# Searching among crystals of three elements for a given volume per atom

We now seek, among 13 crystals of three elements, a crystal with a volume per atom of 13.19 Å³, allowing 0.70 Å³. The volume per atom is obtained with PET-MAD-S 1.6 in UPET for one candidate after another. The following table lists the known mean atomic mass of every candidate.

```
candidate         mean atomic mass (u)
GePbB12 (P4/mmm)                    29
GaAsO4 (P3_121)                     35
PbTiO3 (P4mm)                       61
Li2HN (R3m)                          7
BaCd2P2 (P-3m1)                     85
Cu2IBr (P-4m2)                      83
Cd7Se5S2 (Immm)                     89
HfNbN2 (Pmma)                       75
Lu2AlAs3 (P-6m2)                   100
Si3GeO8 (C2/m)                      24
Ca3AsN (Pnma)                       42
TiTaSi2 (Immm)                      71
Tl3AsSe3 (R3m)                     132
```

In earlier results for crystals of three elements, the crystals whose mean atomic mass is higher mostly have a volume per atom that is larger. This trend guides the choice.

We begin with Tl3AsSe3 and obtain 30.47 Å³. This is too high, so the next candidate should have a lower mean atomic mass: Ca3AsN, with a mean atomic mass of 42 u. It gives 21.32 Å³. Too high. Following the rule of thumb, we choose Si3GeO8, whose mean atomic mass of 24 u is lower, and find 8.16 Å³. A straight line through the last two results puts the target at a mean atomic mass of about 31 u. Of the remaining candidates, GePbB12 comes nearest, at 29 u, and it gives 10.21 Å³. To bring the value up, we move to a higher mean atomic mass and take GaAsO4, at 35 u. The calculation gives 13.75 Å³. With this, the crystal that matches the target of 13.19 Å³ has been found.